## Picking one of the point defects in crystals that contain gallium by its change in volume per atom

Goal: find, among 9 point defects in crystals that contain gallium, one with a change in volume per atom of 5.075 % (±0.200 %). Each candidate is calculated in turn with PBEsol+D3 in SIESTA 5.4.2.

Previous calculations provide the distance to the site's neighbours for each candidate, listed below.

```
candidate	crystal structure	defect	mean distance to neighbours (Å)
Al2Ga5Sb4As3	R3m	25% Te	2.710
GaAlN2	Cm	12.5% Si	1.788
Ga3In3As5P	Pmm2	20% S	2.550
Ga3InSb4	Amm2	12.5% Sn	2.667
Ga3SbAs2	P3m1	16.7% Sn	2.808
GaIn3Se2S2	Pm	12.5% Br	2.805
Al2Ga3Sb4As	Imm2	25% Se	2.522
GaIn3SbAs3	Pmm2	16.7% Te, +1% biaxial strain in the (001) plane	2.811
GaInSb2	P-4m2	25% Cd	2.736
```

Among point defects in crystals that contain gallium, those with a larger distance to the site's neighbours have mostly had a larger change in volume per atom in earlier results. That guides which candidate to try.

Starting with Ga3InSb4 with 12.5% Sn: −0.179 %. As the value fell short of the target, Ga3SbAs2 with 16.7% Sn, whose distance to the site's neighbours is larger at 2.808 Å, was calculated next and gave 5.199 %. This crystal fits, so the search stops.